The aim of this part of the work was to locate the biaxial strain in the (001) plane for which the mean nearest-neighbour distance of Ti2Al3IrRu4 (P4mm) equals 2.5990 Å within a tolerance of 0.0007 Å. The calculations were carried out with SevenNet-0 in SevenNet 0.13.0. Since runs are possible only at -2.4, -1.6, -0.8 and 0 %, the answer is restricted to these values.

The first calculation, at 0 %, gives 2.6127 Å.

It is known that stretching a crystal usually moves its atoms apart. As the current result was too high, this pointed to -0.8 % as the next setting, and the run there gave 2.6075 Å.

Drawing a straight line through the last two points suggests that the target is reached at roughly -2.11 %. At the nearest available setting, -2.4 %, the calculation yields 2.5994 Å.

This is close enough to the target of 2.5990 Å to fall within the tolerance, which ended the search.